We search 9 crystals of space group R3 for a maximum zone-centre phonon frequency without LO shift of 188.9 cm⁻¹, allowing 30.0 cm⁻¹. The maximum zone-centre phonon frequency without LO shift of each candidate is computed separately with PET-OMAD-S in UPET.

The following table gives the known mean atomic mass for all candidates.

| candidate | mean atomic mass (u) |
|---|---|
| SrSiSb | 79 |
| Nb3V3GaGe | 72 |
| Si3Ge3N8 | 30 |
| InAu4Sb | 171 |
| Ga3InO6 | 42 |
| MgCdGe2O6 | 38 |
| Li2ZrMoO6 | 30 |
| Zr3Si3N8 | 34 |
| InAu4Sn | 170 |

For crystals of space group R3, earlier results link a higher mean atomic mass to a lower maximum zone-centre phonon frequency without LO shift in most cases. Candidates are picked with this in mind.

1. We begin with Zr3Si3N8, which gives 878.4 cm⁻¹.
2. The result exceeds the target. We move to a higher mean atomic mass and take InAu4Sn (170 u), which yields 179.6 cm⁻¹.

This crystal falls within the tolerance and is therefore the match. The search took two runs.